The biaxial strain in the (11-20) plane that gives ThRu3Si2 (P6/mmm) a chosen volume per atom

This search looks for the biaxial strain in the (11-20) plane that brings the volume per atom of ThRu3Si2 (P6/mmm) to 16.560 Å³. A deviation of up to 0.030 Å³ is accepted. All runs use r2SCAN in the unnamed code. Runs were possible only at the settings 0, +1, +2 and +3 %.

The first run, at 0 %, gives 16.364 Å³. The value obtained so far is too low. Since stretching a crystal usually gives it more volume, the search moves to +1 %. This run gives 16.566 Å³. This value meets the target of 16.560 Å³ within the tolerance. The search is complete.